For Ge2SiN4 (P2_1/m), the question is which biaxial strain in the (001) plane yields a volume per atom of 11.53 Å³, within 0.01 Å³. The answer is sought through LDA calculations performed with CP2K. The runs were restricted to 0, +0.5, +1 and +1.5 %, and no other settings can be evaluated.

A first calculation is made at 0 %, with the result 11.32 Å³. At this stage the result is too low. It is known that stretching a crystal usually gives it more volume. The search therefore moves to +0.5 %, where the value is 11.39 Å³. A straight line through the last two runs reaches the target at about +1.50 %. The nearest available setting, +1.5 %, gives 11.53 Å³. The target is thereby reached within the tolerance, which ends the search after a total of three runs.